This entry searches 10 films with (100) faces that contain oxygen for one with an ionisation energy of 6.40 eV, allowing 0.20 eV. I calculate candidates in turn with r2SCAN+D3(BJ)-ATM, using the unnamed code.

The mean nearest-neighbour distance of each candidate is known from earlier calculations and is listed below.

| candidate | crystal structure | film | mean nearest-neighbour distance (Å) |
|---|---|---|---|
| CaSO4(100) | Cmcm | 10.5 Å | 1.621 |
| BiVO4(100) | I4_1/amd | 3.7 Å | 1.794 |
| SrTiO3(100) | I4/mcm | 5.6 Å | 1.959 |
| HfO2(100) | P4_2/nmc | 9.0 Å | 2.050 |
| Sr2ZnCu2S2O2(100) | I4/mmm | 6.0 Å | 2.240 |
| SrHfO3(100) | Pnma | 5.8 Å | 2.074 |
| Ba2ZrO4(100) | I4/mmm | 8.3 Å | 2.221 |
| ScHfTaO6(100) | P4_2nm | 7.2 Å | 1.951 |
| Li2MgZrO4(100) | I-4m2 | 8.4 Å | 2.041 |
| SiGeO4(100) | Cmmm | 12.3 Å | 1.762 |

Among films with (100) faces that contain oxygen, the mean nearest-neighbour distance and the ionisation energy have mostly moved in opposite directions in earlier results: where the mean nearest-neighbour distance is larger, the ionisation energy is usually lower. The search uses this as a guide. I start with ScHfTaO6(100), which gives 7.94 eV. Above target. The next choice is SrHfO3(100), with a larger mean nearest-neighbour distance of 2.074 Å, giving 5.14 eV. A linear estimate from the last two results gives a mean nearest-neighbour distance of about 2.019 Å. The closest remaining candidate is Li2MgZrO4(100) (2.041 Å). Its result is 5.52 eV. Since the value is too low, a smaller mean nearest-neighbour distance is needed. SrTiO3(100) has 1.959 Å and gives 5.70 eV. Summary after four runs: the search found no crystal. With 6.40 eV as the target, the search rule and the results in hand place the wanted mean nearest-neighbour distance between 1.951 Å and 1.959 Å, and no remaining candidate has a value there. The closest result was 5.70 eV, for SrTiO3(100).